Which of 12 crystals of two elements had a volume per atom of 14.16 Å³, within 0.80 Å³? To find out, we calculated the volume per atom of one candidate at a time, using revPBE in VASP 6.6.1.

Before starting, we collected the known mean atomic mass of each candidate in a table.

```
candidate    structure  mean atomic mass (u)
BP         zinc blende                  20.9
AlCl         rock salt                  31.2
GaP           wurtzite                  50.3
TiC          rock salt                  29.9
GaN           wurtzite                  41.9
InPd         CsCl type                 110.6
CaCl2           rutile                  37.0
AlP        zinc blende                  29.0
CdTe       zinc blende                 120.0
TaV               Cmmm                 115.9
InAs         rock salt                  94.9
InTe         rock salt                 121.2
```

Among crystals of two elements, a higher mean atomic mass had mostly gone together with a larger volume per atom in earlier results. This pattern helped us decide which candidate to try.

1. Our first calculation was for GaP, which gave 21.24 Å³.
2. Since the value was too high, the next candidate needed a lower mean atomic mass. We took BP (20.9 u), which gave 11.89 Å³.
3. A straight line through the last two results put the target at a mean atomic mass of about 28.0 u. Of the candidates left, AlP came nearest (29.0 u), and it gave 21.14 Å³.

At this point the search stopped without a match. Based on the results so far and the rule that guided the search, the crystal we wanted should have had a mean atomic mass between 20.9 u and 29.0 u, but none of the untried candidates fell in that range. The closest result came from BP, with 11.89 Å³.